## Selecting a crystal from sheets that contain tungsten by its electron affinity

We search 12 sheets that contain tungsten for a crystal with an electron affinity of 3.87 eV, accepting deviations up to 0.09 eV. Each candidate is calculated separately with PBE+D3(BJ) in VASP 6.6.1.

The table below gives, for each candidate, the mean nearest-neighbour distance obtained in earlier calculations.

```
candidate          form  mean nearest-neighbour distance (Å)
TaWS4      single layer                                2.427
WTeS       single layer                                2.507
WS3        single layer                                2.209
WSe2           5 layers                                2.537
WMoSe3S        2 layers                                2.468
W2SeS3         2 layers                                2.428
W3MoS8     single layer                                2.408
W2Se3S     single layer                                2.473
NbWS4      single layer                                2.422
WS2            3 layers                                2.409
WMo2Se6    single layer                                2.532
TiWMoS6    single layer                                2.396
```

For sheets that contain tungsten, earlier results indicate that a larger mean nearest-neighbour distance mostly comes with a smaller electron affinity, so the next candidate is picked accordingly. We begin with WS2, and the calculation gives 3.97 eV. Since the result lies above the target, we turn to a crystal with a larger mean nearest-neighbour distance, namely NbWS4 at 2.422 Å. It gives 5.77 eV. Contrary to the guiding rule, NbWS4 moved the result away from the target, indicating that more than the mean nearest-neighbour distance is involved. We continue with the remaining candidates. Because the last result is too high, we move to WSe2, whose mean nearest-neighbour distance of 2.537 Å is larger. The calculation yields 3.83 eV. That agrees with the target of 3.87 eV closely enough, so this is the crystal in question, and the search stops.